To find the biaxial strain in the (111) plane at which the minimum direct gap of BaSnO3 (cubic perovskite) comes to 3.24 eV (within 0.02 eV), I did a series of N12-SX calculations with VASP 6.6.1. Keep in mind that the calculations can only be done at -3, -2, -1 and 0 %.

First I tried -3 % and got 3.49 eV.

After the first result came back too high at an end of the range, the search could only go one way. -1 % was next in line and returned 3.25 eV. Since that falls inside the tolerance, no further runs were needed. In total it took two runs.